At what strain along [1-100] under uniaxial stress does the volume per atom of YSc2In2N5 (R-3m) come to 12.273 Å³, to within 0.010 Å³? I looked for it with MACE-MPA-0+D3(BJ), run in MACE. At the moment the only settings I can compute are -2, -1, 0, +1 and +2 %.

The first run, at +1 %, gives 12.442 Å³. Right now the value is too high. Since stretching a crystal usually gives it more volume, I moved to -1 %. The value there is 12.327 Å³. A linear estimate through the last two runs points to about -1.9 %. -2 % is the nearest setting available, and it gives 12.273 Å³. This one is within the tolerance. The search is finished.